In this example we search 11 crystals of four elements for one with an effective electron mass of 0.22 mₑ, within 0.03 mₑ. Each candidate's effective electron mass is calculated in turn with PBEsol in Quantum ESPRESSO.

From earlier calculations we already know the band gap of each candidate:

\begin{tabular}{lrr}
\hline
candidate & structure & band gap (eV) \\
\hline
Mg6P3BrCl2 & R32 & 1.009 \\
MgScGaO4 & R3m & 3.254 \\
Sc2AlGaN4 & R3m & 0.666 \\
Sc2TaNbO8 & Immm & 2.263 \\
Na2CdSiO4 & C222\_1 & 2.444 \\
LiHf2AlO6 & Pmm2 & 2.186 \\
Sc3Al2GaN6 & Cm & 2.529 \\
ScHf2TaO8 & I-4 & 3.772 \\
YScIn2N4 & Pmm2 & 1.455 \\
NaGaGe2O6 & C2/c & 2.859 \\
YScGaN3 & Cmmm & 0.437 \\
\hline
\end{tabular}

A helpful pattern from earlier results on crystals of four elements is that a larger band gap usually comes with a larger effective electron mass. We follow it when choosing. First, NaGaGe2O6: the calculation gives 0.32 mₑ. We are above the target, so we go to Sc3Al2GaN6, whose band gap is smaller at 2.529 eV. This gives 1.08 mₑ. For Sc3Al2GaN6, the result moved away from the target, not towards it. The band gap clearly does not tell the whole story, so the search goes on. Since the value is too high, we look for a smaller band gap. YScGaN3 has 0.437 eV, and its result is 0.23 mₑ. This is close enough, so this crystal is our answer after three runs.